The band gap of InBPN (P3m1) is to reach 0.69 eV within 0.01 eV. The biaxial strain in the (0001) plane needed is found by calculations with HSE06 in VASP. Prior structure relaxation: PBEsol. Calculations can be run at -2.4, -1.6, -0.8 and 0 % and at no other settings.

The first run, at -2.4 %, gives 0.59 eV. The first run used the extreme setting, and its value was too low, so only settings on one side remain. Next is -1.6 %, giving 0.65 eV. A straight line through the last two results points to about -1.07 %. The nearest setting, -0.8 %, gives 0.69 eV. The search is complete after three runs, as this result lies within tolerance.

Runs in chronological order:

| strain (%) | band gap (eV) |
|---|---|
| -2.4 | 0.59 |
| -1.6 | 0.65 |
| -0.8 | 0.69 |